Which of 10 crystals that contain arsenic has a band gap within 0.05 eV of 0.93 eV? Candidates are calculated one by one with LDA in Quantum ESPRESSO. All structures had previously been relaxed with PBEsol. The mean atomic mass is already known for every candidate and is listed below.

| candidate | mean atomic mass (u) |
|---|---|
| AlGa2InAsP3 (Ima2) | 56.14 |
| MgGeAs2 (I-42d) | 61.69 |
| Al2GaAs3 (P3m1) | 58.08 |
| InAs (P4/mmm) | 94.87 |
| Al3BSb2As2 (Pmm2) | 60.64 |
| Ta2As3 (Pnma) | 117.33 |
| In2SbAs (P-4m2) | 106.58 |
| AlGa2AsP2 (Cm) | 50.55 |
| Zr2Hf2AsC3 (R-3m) | 81.30 |
| Ca6AsP2I3 (C2/m) | 63.17 |

The candidates are crystals that contain arsenic. For such crystals that contain arsenic, earlier results link a higher mean atomic mass with a smaller band gap in most cases. The choice relies on this link. The first calculation, for Zr2Hf2AsC3, yields a band gap of 0.00 eV. Below target. Next is AlGa2AsP2, chosen for its lower mean atomic mass (50.55 u), with the result 1.35 eV. Fitting a straight line to the last two points gives a target mean atomic mass near 60.12 u. Al3BSb2As2, with 60.64 u, is the nearest candidate left and gives 0.00 eV. Joining the two most recent results by a straight line indicates a mean atomic mass of about 53.69 u. Among those left, AlGa2InAsP3 (56.14 u) lies nearest and gives 0.97 eV. This crystal is the one that was looked for, and the search ends here.